This search asks which of 10 crystals that contain lead reaches a maximum zone-centre phonon frequency without LO shift of 679.60 cm⁻¹, with a tolerance of 20.00 cm⁻¹. The calculations use PBE in Quantum ESPRESSO and treat the candidates one by one. Earlier calculations have already provided the bulk modulus for every candidate, as shown in the table below.

| candidate | structure | bulk modulus (GPa) |
|---|---|---|
| Ca2PbF6 | P-3m1 | 72.21 |
| CsPbCl3 | cubic perovskite | 21.94 |
| PbCl2 | fluorite | 37.38 |
| NbAlPb2O6 | P4/mmm | 169.93 |
| SrTi2PbO6 | P4mm | 75.29 |
| GePbO4 | Cmmm | 153.73 |
| SrPbO3 | cubic perovskite | 102.94 |
| CaPb3 | Cu3Au type | 37.93 |
| KPb2PCl2 | P-6m2 | 30.33 |
| Si9Pb | I-4 | 77.62 |

Earlier work on crystals that contain lead shows a trend that helps here, since a higher bulk modulus tends to come with a higher maximum zone-centre phonon frequency without LO shift. Following this trend, we can pick the next candidate more sensibly.

For CsPbCl3, the first candidate, the result is 119.89 cm⁻¹.

Since the result is too low, the next candidate should have a higher bulk modulus. GePbO4, at 153.73 GPa, gives 673.97 cm⁻¹.

That is close enough to 679.60 cm⁻¹, which makes this crystal the one we wanted. We needed two runs to find it.